For MoTe2 (P6_3/mmc), the question is which biaxial strain in the (0001) plane gives a density of 7.794 g/cm³, within 0.020 g/cm³. Calculations with rev-vdW-DF2, run in VASP, are used to answer it. The runs were limited to -3, -2, -1 and 0 %, and any answer has to be chosen from among these settings.

The first run, at 0 %, gives 7.667 g/cm³. Because stretching a crystal usually lowers its density, a result that is too low tells us which side to search on. The next run uses −2 % and gives 7.898 g/cm³.

From the last two runs, a linear estimate places the target at roughly −1.1 %. The next run is at −1 %, the closest available setting, and yields 7.782 g/cm³. The value is within the tolerance, which completes the search after three runs.